Setting the Young's modulus of Li2AuSn (F-43m) by means of the pressure

To find the pressure that gives Li2AuSn (F-43m) a Young's modulus of 98 GPa within 1 GPa, I ran a series of PBEsol calculations with VASP 6.6.1. I could run the calculations only at the following settings: 0, 4, 8 and 16 GPa.

I began at 0 GPa, which gave 75 GPa. At the extreme setting used first, the result came out too low. This left settings on one side only, and the following run, at 8 GPa, gave 90 GPa.

A linear estimate from the last two results puts the target near 12.3 GPa. I used the closest available setting, 16 GPa, which gave 98 GPa. This falls within the tolerance, and the search was complete.

The complete sequence of runs is given below.

```
pressure (GPa),Young's modulus (GPa)
0,75
8,90
16,98
```